# Selecting from crystals that contain scandium by their formation energies

Which of 11 crystals that contain scandium has a formation energy of -1.0628 eV/atom, within 0.0800 eV/atom? To find out, the formation energy is calculated with PBEsol in VASP for one candidate at a time.

Each candidate has a mean nearest-neighbour distance known from earlier calculations. These values appear in the following table.

```
candidate,structure,mean nearest-neighbour distance (Å)
ScAlB2N4,R3m,1.68
LaScIr4,F-43m,2.80
ScAl3Ga4N8,Pm,1.92
ScTa2VO8,Imm2,1.97
Sc5GaAs6,P4/mmm,2.69
ScInO3,R32,2.10
Sr3Sc2S6,I4/mmm,2.56
ScAgTe2,R3m,2.76
ScZrTaV,Pmm2,2.84
Sc3PbS4,Pm-3m,2.69
Sc5AlInN7,Cm,2.18
```

Within crystals that contain scandium, earlier results show the formation energy mostly rising as the mean nearest-neighbour distance does, so that a larger mean nearest-neighbour distance points to a higher formation energy. This guides the selection. We begin with LaScIr4, which gives -0.6529 eV/atom. This is too high, so a crystal with a smaller mean nearest-neighbour distance comes next: Sr3Sc2S6, with 2.56 Å. It gives -1.9907 eV/atom. Fitting a straight line to the last two results gives about 2.73 Å as the mean nearest-neighbour distance for the target. With 2.76 Å, ScAgTe2 is the nearest candidate left, and it comes out at -0.7644 eV/atom. Above the target as it is, this result calls for a crystal with a smaller mean nearest-neighbour distance. The choice falls on Sc5GaAs6, with 2.69 Å, which gives -1.1363 eV/atom. This crystal is the one sought, and the search ends after four runs.